A volume per atom of 22.87 Å³, within 0.05 Å³, was sought for Na2LiBr2Cl (P3m1) by varying the biaxial strain in the (0001) plane. All runs were performed with PBE in VASP 6.6.1. Runs are restricted to the settings -3, -2, -1 and 0 %.

The search was begun at 0 %, where 23.83 Å³ was obtained. The result up to this point was too high. This, together with the fact that stretching a crystal usually gives it more volume, led to -2 % being calculated next, and 23.20 Å³ was obtained. A linear estimate from the last two runs places the target near -3.0 %. The run was made at -3 %, the closest setting available, and gave 22.88 Å³. With this, the target was reached to within the tolerance after three runs in total.